I looked for the thickness of a film with (11-20) faces at which the mean nearest-neighbour distance of NbN (WC type) hits 2.1470 Å (tolerance 0.0020 Å), using MACE-MPA-0 in MACE. Runs are only available at 5.8, 7.3, 8.8 and 10.2 Å.

The first run, at 5.8 Å, gives 2.1188 Å.

The value from the first run, at the edge of the available settings, is too low. That leaves one direction only, and 8.8 Å gives 2.1538 Å.

Since the target falls between 5.8 Å and 8.8 Å, I tried 7.3 Å in between and got 2.1460 Å.

Close enough to 2.1470 Å, so that ends the search after three runs.